For FeB (Pnma), the biaxial strain in the (001) plane is sought at which the in-plane stress equals -5.858 GPa, within 0.800 GPa. Calculations with PET-OMat-S, carried out in UPET 0.3.1, provide the answer. It should be understood that results can be obtained solely at -1.6, -0.8, +0.8 and +1.6 %.

At -0.8 %, the starting point, the result is -3.651 GPa.
At this stage the result is too high. It is known that more stretching needs more tensile stress, and the search therefore moves to -1.6 %, where the value is -7.501 GPa.
The search ends without a setting that satisfies the tolerance. The closest result, -7.501 GPa, belongs to -1.6 %. The target of -5.858 GPa lies between the results for -1.6 % and -0.8 %, and a straight line between them meets it at about -1.26 %.